Tuning the Poisson's ratio of GeO2 (rutile) through the pressure

It is to be determined at which pressure a Poisson's ratio of 0.321 ± 0.005 is obtained for GeO2 (rutile). PET-OMAD-S calculations are run in UPET for this. No settings other than 0, 4, 8 and 12 GPa are accessible for the runs.

A first run at 0 GPa gives 0.262.

Too low a value was returned by the first run, made at an extreme setting. This left settings on a single side, of which 8 GPa was taken next. It gave 0.323. This result is accepted, as it falls within the tolerance of the target. The search required two runs.